At which share of Sb replaced by Ge does the lattice parameter a of Al3InSb4 (P-43m) reach 6.218 Å, within 0.010 Å? Calculations with vdW-DF-cx in SIESTA 5.4.2 answer this. Only 0, 6.25, 12.5 and 25 % are possible as settings for the runs.

Starting at 25 %, the calculation gives 6.195 Å. The first run used a setting at one end of the range, and its result was too low. Only settings on one side of it remain. The next run uses 6.25 % and gives 6.267 Å. Between 6.25 % and 25 % the value passes the target. A run at 12.5 % in that range gives 6.243 Å. No available setting meets the target. The neighbouring settings 12.5 % and 25 % give results on either side of 6.218 Å, but both miss the tolerance. Closest is 25 %, at 6.195 Å. Linear interpolation puts the target at about 19.0 %.